For TiCr3Al2C2 (P3m1), I searched for the strain along [11-20] under uniaxial stress that gives a uniaxial stress of -3.40 GPa within 0.60 GPa, using PET-OMAD-S in UPET 0.3.1. There are no runs outside -2.4, -1.2, +1.2 and +2.4 %, so intermediate settings cannot be checked.

A first run at +2.4 % yields 5.76 GPa. The last value is too high, and more stretching needs more tensile stress. The next setting is therefore -1.2 %, with a result of -3.14 GPa. This meets the target within the tolerance. Total: two runs.